Calculations with UPET, using PET-OMat-S+D3(BJ), are employed to determine the biaxial strain in the (0001) plane at which the maximum zone-centre phonon frequency without LO shift of InAs (wurtzite) equals 221 cm⁻¹ to within 1 cm⁻¹. Calculations are, however, available only at -3, -2, -1 and 0 %, so the answer must be drawn from these settings alone.

Starting at 0 %, one obtains 209 cm⁻¹. -1 % is taken next, because the first run, made at the outermost setting, returned a value that was too low and so left only one direction open. The value at -1 % is 213 cm⁻¹. A linear estimate from the last two points places the target near -3.0 %, so the next run is at -3 %, the closest setting available. It gives 220 cm⁻¹. As this is within the tolerance of the target, the search is complete, having required three runs in all.